## Searching crystals that contain indium for a chosen transverse speed of sound

Among 12 crystals that contain indium, which one has a transverse speed of sound of 4.22 km/s (within 0.09 km/s)? We compute candidates singly with PET-OMat-S in UPET. We start from the known mean atomic mass of all candidates:

| candidate | structure | mean atomic mass (u) |
|---|---|---|
| GaIn6As6P | R3m | 88.51 |
| LiInSe2 | I-42d | 69.93 |
| Y6ScInN8 | R-3m | 50.33 |
| Al2InB3SbAs5 | Cm | 58.13 |
| Y3Sc2InN6 | P2/m | 46.29 |
| Ga3In4AsP6 | R3m | 66.37 |
| Al2GaIn2P5 | Cm | 50.82 |
| Ga5InAs3P3 | P31m | 65.09 |
| CaAlIn | P-4m2 | 60.63 |
| InMo4Se8 | F-43m | 86.95 |
| Sc6Al3Ga2InN12 | P-1 | 32.21 |
| Al2InSb3 | P3m1 | 89.01 |

Among crystals that contain indium, a higher mean atomic mass mostly goes with a lower transverse speed of sound, according to earlier results. This guides our choice of candidates. We start with Y3Sc2InN6, which gives 4.35 km/s. Too high, so we turn to a higher mean atomic mass and pick Y6ScInN8 (50.33 u). The result is 4.20 km/s. With this the target 4.22 km/s is reached, and this crystal is our answer. The search uses two runs.